This page records a search among 9 crystals of space group Pm that contain phosphorus for a minimum direct gap of 1.805 eV (tolerance 0.050 eV). Each candidate was calculated individually with r2SCAN as implemented in GPAW. Earlier calculations provide the volume per atom for every candidate, as given in the following table.

| candidate | volume per atom (Å³) |
|---|---|
| Ga2In2AsP3 | 23.58 |
| In4AsP3 | 26.30 |
| B2AsP | 12.68 |
| Al4AsP3 | 21.16 |
| Al4Sb2AsP | 25.39 |
| Al2Ga2AsP3 | 21.15 |
| Al6As5P | 22.53 |
| In6As5P | 27.88 |
| Ga4Sb2AsP | 24.98 |

Among crystals of space group Pm that contain phosphorus, a larger volume per atom has in earlier results mostly gone together with a smaller minimum direct gap, and the search makes use of this.

1. The search begins with Al4AsP3, which gives 2.150 eV.
2. To lower the result, a candidate with a larger volume per atom is needed. Ga2In2AsP3, at 23.58 Å³, gives 1.016 eV.
3. Linear estimate from the last two points: target at a volume per atom of about 21.90 Å³. Closest remaining candidate: Al6As5P, at 22.53 Å³. Result: 1.791 eV.

Since the value is within the tolerance, this crystal is identified as the one sought, and no further candidates need to be examined.